We look among 11 crystals with the rock-salt structure for one whose elastic constant C12 is 19 GPa, to within 4 GPa. Each candidate is calculated separately with PBE in Quantum ESPRESSO 7.5. Known formation energies of the candidates, from earlier calculations:

| candidate | formation energy (eV/atom) |
|---|---|
| YN | -1.73 |
| YBi | -0.92 |
| VSi | 0.00 |
| TiP | -1.12 |
| CrN | -0.36 |
| SnC | 1.25 |
| GeC | 1.21 |
| NaBr | -1.66 |
| YP | -1.67 |
| MgTe | -0.81 |
| SiC | 0.47 |

In earlier results for crystals with the rock-salt structure, formation energy and elastic constant C12 mostly rise together: a higher formation energy, a higher elastic constant C12. That tells us where to look. The first crystal calculated is GeC. Result: 108 GPa. Since that is too high, we pick a crystal with a lower formation energy, namely YBi at -0.92 eV/atom. It gives 17 GPa. That fits, so the search stops with this crystal after two runs.